This section locates, by r2SCAN calculations in the unnamed code, the share of N replaced by C for which the lattice parameter a of ZrN (rock salt) equals 4.680 Å within 0.006 Å. Calculations are available only at 0, 25, 50, 75 and 100 %.

Starting at 0 %, we obtain 4.586 Å. Because the first run, at the end of the range, produced a value below the target, the search continued on the only side left. The run at 25 % gave 4.617 Å. The linear estimate from the last two runs places the target near 76 %. We run at 75 %, the closest available setting, and obtain 4.680 Å. The result meets the target of 4.680 Å within the tolerance, ending the search after three runs.